Among 13 yttrium-doped crystals, we seek one with a change in volume per atom of −1.0 % within 0.2 %. The change in volume per atom is calculated for one candidate at a time with r2SCAN in VASP. For each candidate, the distance to the site's neighbours has been determined in earlier calculations. These values are collected below.

| candidate | crystal structure | defect | mean distance to neighbours (Å) |
|---|---|---|---|
| Zn3CdO4 | Pm | Y-doped, cell of 32 atoms | 2.14 |
| NaScSe2O6 | Pnma | Y-doped, cell of 40 atoms | 2.24 |
| Zr3HfO8 | Amm2 | Y-doped, cell of 24 atoms | 2.29 |
| La2TaNbO8 | C2 | Y-doped, cell of 24 atoms | 2.41 |
| Cu2ZnSnS4 | I-42m | Y-doped, cell of 32 atoms | 2.58 |
| LaB3O6 | C2/c | Y-doped, cell of 40 atoms | 2.54 |
| SrF2 | fluorite | Y-doped, cell of 24 atoms | 2.31 |
| ZrHfGe2O8 | P422 | Y-doped, cell of 48 atoms | 2.32 |
| LiSc2Pt | Heusler | Y-doped, cell of 32 atoms | 2.93 |
| KLaSiS4 | P2_1/m | Y-doped, cell of 28 atoms | 2.81 |
| La2Ti2SiO9 | C2/m | Y-doped, cell of 28 atoms | 2.42 |
| SrAl4 | I4/mmm | Y-doped, cell of 25 atoms | 3.44 |
| ThSiO4 | I4_1/amd | Y-doped, cell of 48 atoms | 2.39 |

Among yttrium-doped crystals, previous calculations indicate that a larger distance to the site's neighbours generally accompanies a smaller change in volume per atom, and the selection is made accordingly.

Calculation of the change in volume per atom of Y-doped Zn3CdO4, the first candidate, gives 3.3 %. The value lies above the target. The next candidate, Y-doped KLaSiS4, has a larger distance to the site's neighbours of 2.81 Å and gives −1.0 %. Its result meets the target of −1.0 %, so this is the crystal that was looked for.